## Which of the crystals of three elements has the wanted basal-plane lattice thermal conductivity at 300 K

Using PET-MAD-S 1.6 in UPET, we calculate the basal-plane lattice thermal conductivity at 300 K of 15 crystals of three elements one by one until one reaches 82.40 W/(m K), within 5.00 W/(m K).

Earlier calculations give the transverse speed of sound for every candidate, as listed below.

```
candidate  structure  transverse speed of sound (km/s)
ScAl5N6         P3m1                             5.196
CuScO2          R-3m                             3.349
KLaTe2          R-3m                             1.850
Al4GaN5         R-3m                             6.240
TiSnC2         P-4m2                             3.325
InAlSb2          R3m                             2.127
MgZn4S5        I-4m2                             2.893
Sr2PBr          R-3m                             2.319
Al2GaAs3       I-4m2                             3.076
Ga5Sb3P2         R3m                             2.617
Si3Ge3N8        R-3m                             6.299
MgGeN2          R-3m                             5.289
TiSiC2         P-4m2                             4.801
LiGaSe2        I-42d                             2.102
Ga7Sb6As         R3m                             2.372
```

Earlier data on crystals of three elements show a tendency that helps here. Those with a higher transverse speed of sound mostly also have a higher basal-plane lattice thermal conductivity at 300 K, and the next candidate is chosen accordingly.

The first calculation, for Sr2PBr, gives a basal-plane lattice thermal conductivity at 300 K of 1.94 W/(m K). That is too low, so the next candidate has a higher transverse speed of sound: ScAl5N6, with 5.196 km/s. It gives 125.72 W/(m K). Because this is too high, we try TiSnC2, which has a lower transverse speed of sound (3.325 km/s), and obtain 81.40 W/(m K). The search ends with this crystal, after three runs.